This section follows a search for the share of Ni replaced by Au at which the distance to the site's neighbours of FeNi6Pt (P4/mmm) equals 2.6330 Å within 0.0200 Å, using MACE-MPA-0 in MACE. We cannot choose the setting freely, because runs are possible only at 0, 4.17, 8.33 and 16.67 %.

A first calculation at 4.17 % yields 2.6634 Å.

This value lies above the target. One run alone does not tell us in which direction to go, so we try 8.33 % next and obtain 2.6644 Å.

Since the last step took us the wrong way, we go to the other side, to 0 %, and obtain 2.5836 Å.

Since 0 % and 4.17 % are adjacent settings and the target of 2.6330 Å lies between their results, the search cannot be refined any further. Neither result is within the tolerance. We report 4.17 % as the closer one, with 2.6634 Å. Drawing a straight line between the two results, the target would be reached at about 2.6 %.